Question: which of 9 crystals of space group R3 has a lattice parameter a of 5.1444 Å, within 0.0500 Å? The lattice parameter a is calculated with PW91 in GPAW 26.7.0, one candidate at a time. Already known for every candidate is its mean atomic mass:

| candidate | mean atomic mass (u) |
|---|---|
| ScGa3O6 | 35.01 |
| ScAl2InO6 | 30.97 |
| Co3IrSi3Ge | 65.74 |
| KNaTa2O6 | 52.00 |
| VCr3Si4 | 39.91 |
| Li2ZrWO6 | 38.49 |
| Li2TaNbO6 | 38.37 |
| ScIn3O6 | 48.54 |
| ScGaIn2O6 | 44.03 |

Earlier results for crystals of space group R3 show that those with a higher mean atomic mass mostly have a larger lattice parameter a. This guides the choice.

1. The first candidate is Co3IrSi3Ge. Its lattice parameter a comes out as 6.4610 Å.
2. The result is above the target. A lower mean atomic mass is needed, so VCr3Si4 (39.91 u) comes next and gives 6.5363 Å.
3. VCr3Si4 does not follow the guide, as its result moved away from the target. So more than mean atomic mass matters, and the search continues. Since the value is too high, the next candidate has a lower mean atomic mass: ScAl2InO6, with 30.97 u. Result: 5.1468 Å.

With this result the target 5.1444 Å is met, and this crystal is the answer.